This search determines the biaxial strain in the (110) plane that brings the mean nearest-neighbour distance of ZrTi2CN2 (I4/mmm) to 2.05 Å (tolerance 0.01 Å). Each run is an r2SCAN calculation in VASP. Runs are available only at -4.5, -3, -1.5 and 0 %.

The search starts at 0 %, where the value is 2.12 Å.

The last result is too high. Given that stretching a crystal usually moves its atoms apart, the search continues with −3 %. The result there is 2.06 Å. The result matches the target of 2.05 Å within the tolerance, so the search stops after two runs.